### Selecting from crystals that contain tungsten by their formation energy

The aim is to find, among 9 crystals that contain tungsten, a crystal whose formation energy is −0.3920 eV/atom within 0.0400 eV/atom. We calculate one candidate after another, using optB86b-vdW in VASP 6.6.1.

Earlier calculations provide the mean nearest-neighbour distance of every candidate. We collect them in the following table.

```
candidate,structure,mean nearest-neighbour distance (Å)
NbWTe4,P-6m2,2.7706
Zr3Al2W3C4,P3m1,2.2922
TiWSi4,F222,2.5107
W5Mo3,P4/mmm,2.7322
Al5RhW2,P4/mmm,2.7003
TaWC2,P4/mmm,2.2043
Sc3Ga3WO12,R3,1.9390
TaW2MoS8,Pmm2,2.4213
NbW2CN2,P3m1,2.1839
```

To choose the next candidate, we rely on a trend seen in earlier results for crystals that contain tungsten: a larger mean nearest-neighbour distance mostly comes with a higher formation energy.

1. We start with TaW2MoS8, which gives −1.0587 eV/atom.
2. The result is below the target, so we pick a crystal with a larger mean nearest-neighbour distance. Al5RhW2, at 2.7003 Å, gives −0.1077 eV/atom.
3. Too high, so we move to a smaller mean nearest-neighbour distance and try TiWSi4 (2.5107 Å). Its result is −0.4180 eV/atom.

This is the crystal we were looking for, and the search ends here.